# Finding the pressure at which NbGe2B (R3m) reaches a target volume per atom

To find the pressure that gives NbGe2B (R3m) a volume per atom of 13.81 Å³ (within 0.07 Å³), I ran a series of SevenNet-0 calculations in SevenNet. Of all the settings one might want, only 0, 5, 10, 15 and 20 GPa can actually be computed.

A first run at 15 GPa comes out at 14.10 Å³. The value so far is too high. Since pressure lowers the volume per atom, the next setting to try is 20 GPa, which gives 13.84 Å³. That counts as a match for the target, and the search is finished after two runs.